The aim is to find the strain along [001] under uniaxial stress at which Cs2YAgCl6 (Fm-3m) has a minimum direct gap of 3.940 eV, to within 0.009 eV. Calculations use PBE in GPAW 26.7.0. The crystal structures had been relaxed with PBEsol before these calculations. The available runs cover 0, +1.5, +3 and +4.5 % and no other settings.

The search begins at 0 %, which gives 4.112 eV. Run one was made at the edge of the available settings. Its value was too high, which leaves settings on one side only. Setting +3 % comes next and gives 3.988 eV. From the last two runs, a linear estimate gives +4.2 %. At +4.5 %, the closest available setting, the result is 3.939 eV. With this, the target is met and the search is complete.